Among 11 films with (11-20) faces, we look for one with an electron affinity of 4.5 eV, within 0.1 eV, calculating the electron affinity with PBE in VASP for one candidate at a time. The band gap of each candidate is known from earlier calculations and is listed below.

| candidate | crystal structure | film | band gap (eV) |
|---|---|---|---|
| Mg2ZnCdO4(11-20) | R3m | 4.7 Å | 1.2 |
| ZnHgS2(11-20) | P3m1 | 8.0 Å | 1.5 |
| Ga3InSb4(11-20) | R3m | 6.7 Å | 0.1 |
| AlGa2Sb2As(11-20) | P3m1 | 8.6 Å | 0.8 |
| Y2SeO2(11-20) | P-3m1 | 7.7 Å | 2.1 |
| Al2TeC(11-20) | R3m | 5.5 Å | 0.2 |
| SrSb2O6(11-20) | P-31m | 8.0 Å | 1.8 |
| Ga2S3(11-20) | R-3c | 9.3 Å | 0.7 |
| MgZn4SeS4(11-20) | R3m | 7.8 Å | 2.6 |
| GePb3C2(11-20) | P3m1 | 4.0 Å | 0.5 |
| MgZn3SeS3(11-20) | R3m | 7.9 Å | 2.5 |

In earlier results for films with (11-20) faces, candidates with a larger band gap mostly had a smaller electron affinity, so we let the band gap steer the search.

For Mg2ZnCdO4(11-20), the first candidate, we obtain 4.1 eV. Since the value is too low, the next candidate should have a smaller band gap. We chose AlGa2Sb2As(11-20), with 0.8 eV, and found 3.9 eV. The rule of thumb fails for AlGa2Sb2As(11-20), whose result moved away from the target. The band gap is clearly not all that counts, but we keep going. Since the value is too low, the next candidate should have a smaller band gap. We chose Ga3InSb4(11-20), with 0.1 eV, and found 4.5 eV. That result lies within the tolerance, which makes this crystal the one sought. The search took three runs in total.